Which of 15 crystals of space group Cm that contain nitrogen has a shear modulus within 4.00 GPa of 40.73 GPa? Candidates are calculated one by one with MACE-MPA-0 in MACE. Earlier calculations provide the volume per atom of all candidates. They are collected in the table below.

| candidate | volume per atom (Å³) |
|---|---|
| NaLi2C3N3O3 | 13.2 |
| HfTi2Nb3CN5 | 10.7 |
| CrMoCN | 9.4 |
| Sc4AlInN6 | 11.2 |
| ZrHfTi4N6 | 10.5 |
| YSc2In3N6 | 12.8 |
| HfTaNb5N7 | 11.2 |
| ScAl4Ga3N8 | 11.5 |
| In6PN5 | 17.5 |
| Sc2AlN3 | 12.4 |
| GaIn2N3 | 14.5 |
| ScAl4InN6 | 12.1 |
| TaVCN | 10.2 |
| AlInB4N6 | 8.1 |
| B6PN5 | 6.9 |

The candidates are crystals of space group Cm that contain nitrogen. For such crystals of space group Cm that contain nitrogen, earlier results link a larger volume per atom with a lower shear modulus in most cases. The choice relies on this link.

For the first candidate, Sc4AlInN6, the shear modulus comes out as 135.19 GPa.

The value exceeds the target, so the search moves to a larger volume per atom. In6PN5, at 17.5 Å³, gives 37.94 GPa.

This is within the tolerance. The search ends after two runs with this crystal.